This search covers 14 cadmium-doped crystals and targets a maximum gap near the Fermi level of 0.45 eV within 0.08 eV. The maximum gap near the Fermi level is calculated for each candidate in turn, with PBEsol in VASP. Earlier calculations provide the following distances to the site's neighbours for the candidates.

| candidate | crystal structure | defect | mean distance to neighbours (Å) |
|---|---|---|---|
| AlIn3P4 | P-42m | Cd-doped, −2.4% biaxial strain in the (001) plane, cell of 32 atoms | 2.52 |
| Al3InAs3P | Cm | Cd-doped, cell of 32 atoms | 2.59 |
| AlGa4N5 | R3m | Cd-doped, cell of 40 atoms | 2.15 |
| Sc3AlN4 | R-3m | Cd-doped, cell of 32 atoms | 2.28 |
| Sc2Ga2InN5 | R3m | Cd-doped, cell of 40 atoms | 2.30 |
| AlAgO2 | P6_3/mmc | Cd-doped, cell of 32 atoms | 2.15 |
| GaAlAs2 | R3m | Cd-doped, cell of 28 atoms | 2.59 |
| Zn2TeSe | P3m1 | Cd-doped, cell of 36 atoms | 2.69 |
| CaCr2O4 | spinel | Cd-doped, cell of 28 atoms | 2.30 |
| Ag3AsSe4 | I-42m | Cd-doped, cell of 32 atoms | 2.64 |
| ScAl4InN6 | Cm | Cd-doped, cell of 36 atoms | 2.18 |
| GaIn2P3 | P3m1 | Cd-doped, cell of 24 atoms | 2.51 |
| MgZnSiO4 | I2_12_12_1 | Cd-doped, cell of 28 atoms | 2.17 |
| LiH2N | I-4 | Cd-doped, cell of 32 atoms | 2.30 |

Earlier results for cadmium-doped crystals show that those with a larger distance to the site's neighbours mostly have a smaller maximum gap near the Fermi level, which guides our choice among them.

1. The first candidate is Cd-doped CaCr2O4, with a maximum gap near the Fermi level of 0.93 eV.
2. The result is above the target. Next is Cd-doped GaIn2P3, with a larger distance to the site's neighbours of 2.51 Å, giving 0.47 eV.

That matches the target of 0.45 eV, so this is the crystal sought.